For Ba2NbBiO6 (P4/mmm), find the pressure at which the mean nearest-neighbour distance comes to 2.221 Å within 0.001 Å. Each run is a calculation with PBEsol in VASP. At settings other than 0, 2, 4 and 6 GPa, no runs are possible.

To begin, 4 GPa is tried, giving 2.229 Å. So far the result is too high, and pressure usually brings the atoms closer together. This points to 6 GPa as the next setting. It gives 2.220 Å. That result is close enough to the target of 2.221 Å, and the search stops after two runs.